Using r2SCAN in VASP, I calculated the volume per atom for one candidate at a time, to find which of 9 crystals with the cubic perovskite structure reaches 18.9 Å³ within 0.7 Å³.

For all candidates the mean atomic mass was already available, as follows:

| candidate | mean atomic mass (u) |
|---|---|
| SnPbO3 | 74.78 |
| KAgF3 | 40.79 |
| KTaS3 | 63.25 |
| CsHgCl3 | 87.97 |
| KCuH3 | 21.13 |
| CsHgBr3 | 114.64 |
| CsCaF3 | 46.00 |
| MgAgF3 | 37.83 |
| CsHgF3 | 78.10 |

In earlier results for crystals with the cubic perovskite structure, the mean atomic masses and volumes per atom mostly rise together, a higher mean atomic mass going with a larger volume per atom. I used this when choosing among the candidates.

1. For CsHgCl3, the first candidate, the result was 30.3 Å³.
2. That is too high, so I took a crystal with a lower mean atomic mass next: CsCaF3, with a mean atomic mass of 46.00 u. It gave 18.5 Å³.

This result, 18.5 Å³ for CsCaF3, is within the tolerance, so the search ended after two runs.